## Maximum zone-centre phonon frequency without LO shift of crystals of four elements: search for a set value

Target: a maximum zone-centre phonon frequency without LO shift of 376 cm⁻¹ within 20 cm⁻¹. Candidates: 11 crystals of four elements. Calculations: SevenNet-l3i5, SevenNet 0.13.0, one at a time.

Values of mean nearest-neighbour distance from earlier calculations are as follows.

| candidate | mean nearest-neighbour distance (Å) |
|---|---|
| Al3In2CuO8 (Cm) | 1.901 |
| Na2TaNbO6 (P4/mmm) | 2.161 |
| Sc2InAs2P (P-6m2) | 2.575 |
| Li2BiSbO4 (Pmma) | 2.161 |
| Ba2TiPbO6 (Amm2) | 2.142 |
| LaYNb2O8 (C2) | 1.988 |
| Mg2Cd3Te4Se (Cm) | 2.764 |
| In3AgAs2Se2 (P-4m2) | 2.670 |
| Mg2TiSnO6 (P4mm) | 1.936 |
| Ni3PtSiSn (P3m1) | 2.428 |
| Mg2ZnCdO4 (P4/mmm) | 2.226 |

Earlier results for crystals of four elements show that those with a larger mean nearest-neighbour distance mostly have a lower maximum zone-centre phonon frequency without LO shift. This guides the choice among the candidates.

The first candidate is Mg2ZnCdO4. Its maximum zone-centre phonon frequency without LO shift: 533 cm⁻¹. The result exceeds the target. Next: Ni3PtSiSn, whose mean nearest-neighbour distance is larger (2.428 Å). Result: 374 cm⁻¹. The target is 376 cm⁻¹, and this crystal meets it. Total: two runs.